Identification of a crystal with a specified density among crystals that contain zirconium

A crystal with a density of 7.5 g/cm³, within a tolerance of 0.1 g/cm³, is sought among 16 crystals that contain zirconium. Calculations are performed one crystal at a time, with MACE-MPA-0 in MACE.

The mean atomic mass of each candidate is already known and is listed below.

```
candidate           mean atomic mass (u)
ZrHfTi2Cr2N6 (C2)                  46.12
Zr2N2O (C2/m)                      45.29
ZrRu2MoN2 (P4mm)                   69.55
ZrSi5Ge2C4 (R3)                    35.41
BaSrZrHfO6 (F-43m)                 59.07
BaSrZr2O6 (Pm)                     50.34
Zr2Cu (I4/mmm)                     82.00
ZrGe3O8 (P2/m)                     36.43
Sr2ZrHfS2O4 (I4/m)                 57.31
ZrSiO (P4/nmm)                     45.10
Zr4Si5Ge3 (Cm)                     60.27
Zr2InAgO6 (I-42m)                  50.11
Zr3Ag (Cu3Au type)                 95.39
Zr2Ti2Si3Ge (Pm)                   54.38
Zr3Ti2O10 (C2/m)                   35.29
BaZrN2 (R-3m)                      64.14
```

Among crystals that contain zirconium, a higher mean atomic mass has mostly been found together with a higher density in earlier results, and the search is guided accordingly. The search begins with BaSrZr2O6, giving 5.5 g/cm³. As the last result is too low, Zr2Cu, with a higher mean atomic mass (82.00 u), was calculated next and gave 7.0 g/cm³. A linear estimate from the last two points places the target near a mean atomic mass of 92.55 u. The closest remaining candidate is Zr3Ag, at 95.39 u, which yielded 7.4 g/cm³. The target of 7.5 g/cm³ is thereby met within the tolerance, and this crystal is identified as the one sought.